MgGeN2 (R3m): setting the mean nearest-neighbour distance by biaxial strain in the (0001) plane

The question is which biaxial strain in the (0001) plane brings the mean nearest-neighbour distance of MgGeN2 (R3m) to 1.8859 Å, within 0.0020 Å. Calculations with PBEsol in Quantum ESPRESSO answer it. The available settings are -2.4, -1.2, 0, +1.2 and +2.4 %. No others can be run.

First setting: 0 %. Result: 1.8761 Å. The value so far is too low. It is known that stretching a crystal usually moves its atoms apart. This points to +1.2 %. The run there gave 1.8855 Å. This is close enough to 1.8859 Å. The search is complete.